**Target band gap of Pt3SnSe6S2 (single layer): search over strain along a shortest lattice vector under uniaxial stress**

For Pt3SnSe6S2 (single layer), the strain along a shortest lattice vector under uniaxial stress is to be found at which the band gap equals 1.176 eV to within 0.004 eV. The question is answered by calculations with GFN1-xTB, using tblite 0.8.0. No settings other than -1.6, -0.8, 0, +0.8 and +1.6 % were considered in the calculations.

First, a run at 0 % is performed, giving 1.129 eV. As the value is too low and a single run gives no direction, a further run at -0.8 % is required. It gives 1.077 eV. A straight line through the last two runs reaches the target at about +0.72 %. The nearest available setting is +0.8 %, which gives 1.173 eV. The target 1.176 eV is thereby reached within the tolerance, and no further runs were made.